## Finding the share of Al replaced by Sc that gives AlBN2 (P3m1) a chosen mean nearest-neighbour distance

The target is a mean nearest-neighbour distance of 1.6765 Å for AlBN2 (P3m1), within 0.0020 Å, and the variable to adjust is the share of Al replaced by Sc. Each run was a calculation with PBEsol in SIESTA 5.4.2. Only a fixed set of settings was available for the calculations, namely 0, 33.3, 66.7 and 100 %, so the answer has to be one of these.

The search began with a run at 33.3 %, giving 1.6610 Å. This is too low. One result is not enough to tell which way to move, so a second run was done at 66.7 %, and it gives 1.6772 Å. The result at 66.7 %, 1.6772 Å, meets the target of 1.6765 Å, and the search was complete after two runs.